### Locating the strain along [0001] under uniaxial stress at which TiCo2 (P6_3/mmc) attains a given transverse strain

Calculations with SevenNet-l3i5 in SevenNet 0.13.0 are used to locate the strain along [0001] under uniaxial stress at which the transverse strain of TiCo2 (P6_3/mmc) reaches 0.297 % to within 0.070 %. Runs are limited to -2, -1, +1 and +2 %, and no intermediate settings are available.

We begin at +2 %, which gives −0.631 %.

Physically, a crystal that is stretched in one direction usually shrinks across it. As the value so far is too low, the next run was made with −1 %, which yields 0.336 %. This lies within the tolerance, and the search is complete after two runs in total.